Calculations with PBEsol in Quantum ESPRESSO are run on one candidate at a time to find which of 10 point defects in crystals that contain oxygen has a maximum gap near the Fermi level of 1.951 eV, within 0.100 eV. Below is the change in volume per atom of each candidate, taken from earlier calculations.

```
candidate  crystal structure                                            defect  change in volume (%)
ZrHf3O8                 Pmm2                        Si-doped, cell of 24 atoms                -0.997
Sr2ZrTiO6               I4/m                        Bi-doped, cell of 40 atoms                 1.625
NbInO4                  P2/c                        Sn-doped, cell of 24 atoms                 1.357
Hf3TiO8                P-43m                        Cu-doped, cell of 48 atoms                 0.039
BaZrO3                  Cmmm  16.7% N, +0.8% biaxial strain in the (110) plane                 0.461
Mg2Zn3O5               I-4m2                                             10% F                 2.895
Sr2ZrHfO6               I4/m                        La-doped, cell of 30 atoms                 0.088
GaInO3                   R3c                                          12.5% Mo                 0.024
YNbO4                   C2/c                                           12.5% N                 1.496
MgZn2O3                 P3m1                         Y-doped, cell of 36 atoms                 3.035
```

Among point defects in crystals that contain oxygen, a larger change in volume per atom has mostly gone with a smaller maximum gap near the Fermi level in earlier results. The choice follows this. Candidate one is Y-doped MgZn2O3: 0.909 eV. Too low, so the search moves to a smaller change in volume per atom and takes Bi-doped Sr2ZrTiO6, with 1.625 %. The result is 1.000 eV. As the value is below the target, BaZrO3 with 16.7% N is chosen next for its smaller change in volume per atom of 0.461 %. It yields 1.680 eV. The straight line through the two latest results meets the target at a change in volume per atom near -0.003 %. The next candidate, GaInO3 with 12.5% Mo (0.024 %), returns 1.933 eV. The result is close enough to the target, and the search among crystals stops here.